Using PET-OMat-S in UPET 0.3.1, we calculate the volume per atom of 10 crystals of space group P2/m that contain tellurium one at a time until we find one at 30.83 Å³, within 0.40 Å³. To guide the choice, the table gives the mean atomic mass of every candidate, which we already have.

```
candidate,mean atomic mass (u)
PdPtTe2S2,103.5
Pb4Te2SeS,149.4
CaY2Te4,104.0
Mg4TeSeS2,46.0
VPdTe2S2,79.4
Sn4Te2SeS,105.1
Ge4Te2SeS,82.1
FeRuTe2Se2,95.0
Sn6TeSe2S3,91.2
ZrPdTe2S2,86.2
```

A useful guide comes from earlier results for crystals of space group P2/m that contain tellurium: where the mean atomic mass is higher, the volume per atom is mostly larger as well. A first run for Ge4Te2SeS yields 24.25 Å³. Since the value is too low, we picked Sn4Te2SeS, which has a higher mean atomic mass of 105.1 u. The result is 29.47 Å³. The target lies higher, so we went to a crystal with a higher mean atomic mass: Pb4Te2SeS, at 149.4 u, which gives 31.88 Å³. The search has ended without a match. Taken together, the results so far and the rule that guided the search place the wanted crystal at mean atomic mass between 105.1 u and 149.4 u, but none of the untried candidates falls in that range. The nearest result came from Pb4Te2SeS, at 31.88 Å³.